Search over pressure for a target mean nearest-neighbour distance in Ga2O3 (C2/m)

Goal: a mean nearest-neighbour distance of 1.874 Å (within 0.001 Å) for Ga2O3 (C2/m), reached by changing the pressure. Calculations were done with PBEsol in SIESTA. Runs were only possible at 0, 1.5, 3 and 6 GPa.

Starting at 0 GPa, we obtained 1.878 Å. Because pressure usually brings the atoms closer together and the last result was too high, the next setting followed directly: 1.5 GPa. Its run gave 1.874 Å. This was close enough to 1.874 Å, which ended the search after two runs.